Using SIESTA with LDA, a series of runs is made to locate the strain along [010] under uniaxial stress at which the minimum direct gap of W3MoSe6S2 (Pm) matches 1.235 eV to within 0.008 eV. Only the settings -1.5, 0, +1.5 and +3 % are available for these runs.

Run one is made at 0 % and gives 1.218 eV. Since the result falls short of the target and one run alone cannot indicate the direction, a second run at +3 % is made. This gives 1.298 eV. Since the target falls between the values at 0 % and +3 %, a run at +1.5 %, which sits between them, comes next. This gives 1.260 eV. No setting meets the tolerance. The target of 1.235 eV lies between the results for the neighbouring settings 0 % and +1.5 %, but neither is close enough. The nearer is 0 %, at 1.218 eV. A straight line between the two results reaches the target at about +0.6 %.